A value of the share of Mg replaced by In is looked for at which the maximum gap near the Fermi level of Mg3ZnO4 (Pmmm) lies within 0.08 eV of 2.94 eV. The calculations are done in the unnamed plane-wave code with PBEsol. It should be kept in mind that runs are possible at 0, 4.17, 8.33 and 16.67 % and at no other settings.

The first run is made at 16.67 %, and a value of 1.41 eV is obtained. The search was started at an extreme setting, and the result came out too low. Only one direction is left open. With 4.17 %, the next run yields 2.41 eV.

Since the last step was in the right direction but too short, the next run is made at 0 %, further along. It gives 2.92 eV. The difference from the target, 2.94 eV, is now within the tolerance, so the search can be ended.

A complete list of the runs, in the order in which they were made, is given below.

| share replaced (%) | max. gap near the Fermi level (eV) |
|---|---|
| 16.67 | 1.41 |
| 4.17 | 2.41 |
| 0 | 2.92 |